# Which pressure gives ZrTaGe2 (Pmm2) the wanted lattice parameter a

Using GPAW with LDA, we vary the pressure for ZrTaGe2 (Pmm2) until its lattice parameter a comes to 2.9986 Å, within 0.0040 Å. We can run the calculation at 0, 2.5, 5 and 10 GPa, but not at any other setting.

A first run at 5 GPa yields 2.9882 Å.

The current result is too low, and pressure usually shortens the lattice parameters. The search accordingly continues with 2.5 GPa and obtains 3.0085 Å. The search ends without a match. Settings 2.5 GPa and 5 GPa are neighbours, and their results enclose 2.9986 Å, yet both fall outside the tolerance. Closest is 2.5 GPa at 3.0085 Å. Linear interpolation puts the target near 3.7 GPa.